We want the pressure at which Ga3AsN2 (R3) has a mean nearest-neighbour distance of 2.0492 Å, to within 0.0010 Å. The runs use r2SCAN in VASP. The available settings are 0, 1.5, 3 and 4.5 GPa. There are no runs at any other setting.

At 3 GPa, the result is 2.0356 Å. Current value: too low. The physics says that pressure usually brings the atoms closer together, so the next setting is 0 GPa, and it yields 2.0486 Å. Inside the tolerance. The search finishes after two runs.